Tuning the minimum direct gap of MgSiN2 (Pna2_1) by strain along [010] under uniaxial stress

For MgSiN2 (Pna2_1), the strain along [010] under uniaxial stress that gives a minimum direct gap of 4.435 eV, within 0.006 eV, is sought with PBEsol calculations in the unnamed code. The search is limited to runs at -1.2, 0, +1.2 and +2.4 %.

At -1.2 %, the result is 4.478 eV. The first run used the extreme setting and gave a value that is too high, so only settings on one side remain. The next is +1.2 %, which gives 4.437 eV. The run at +1.2 % lands within tolerance: 4.437 eV. Total: two runs.